For PbZrO3 (cubic perovskite), we ask which pressure gives a lattice parameter a of 4.125 Å, with a tolerance of 0.003 Å, and answer it with PET-OMat-S runs in UPET 0.3.1. Runs can be performed at 0, 2, 4, 6 and 8 GPa, but not at any intermediate setting.

Our first run is at 0 GPa and gives 4.187 Å.
Because pressure usually shortens the lattice parameters, a value that is too high points toward 2 GPa. That run gives 4.169 Å.
Fitting a straight line to the last two runs gives about 6.9 GPa. Running at 6 GPa, the nearest setting, yields 4.137 Å.
A straight line through the last two runs reaches the target at about 7.5 GPa. The nearest available setting, 8 GPa, gives 4.123 Å.
This is within the tolerance, so the search ends here after four runs.